The search varies the pressure until the band gap of CaSO4 (F-43m) matches 5.222 eV within 0.010 eV, using PBEsol+D3 in GPAW. Only the settings 0, 1, 2 and 3 GPa are available for this search.

Starting at 2 GPa, the calculation gives 5.287 eV.

The result lies above the target. A second run at 0 GPa shows the direction and gives 5.193 eV.

A linear estimate from the last two runs puts the target near 0.6 GPa. The run at 1 GPa, the closest setting available, gives 5.244 eV.

Between the neighbouring settings 0 GPa and 1 GPa the result passes 5.222 eV, yet neither setting reaches the tolerance. The search reports 1 GPa as the closest, with 5.244 eV, and estimates from a straight line that the target lies at about 0.6 GPa.

All runs appear below in the sequence in which they were carried out.

```
pressure (GPa)  band gap (eV)
2                       5.287
0                       5.193
1                       5.244
```